CaGa4O7 (C2/c): adjusting strain along [001] under uniaxial stress to reach a wanted minimum direct gap

We want to find the strain along [001] under uniaxial stress at which CaGa4O7 (C2/c) has a minimum direct gap of 2.505 eV, within 0.005 eV. The runs are done with PBE, using VASP. It is worth stating the constraint explicitly: the only settings available for runs are -3, -2, -1 and 0 %.

At -1 %, the starting point, the result is 2.477 eV. That is too low, and from one run we cannot tell which way to go. So we try -3 % as well, which gives 2.401 eV.

Treating the last two runs as lying on a straight line, the target falls at about -0.3 %. At 0 %, the nearest available setting, we find 2.504 eV. With this the target of 2.505 eV is reached within the tolerance, and the search ends after three runs.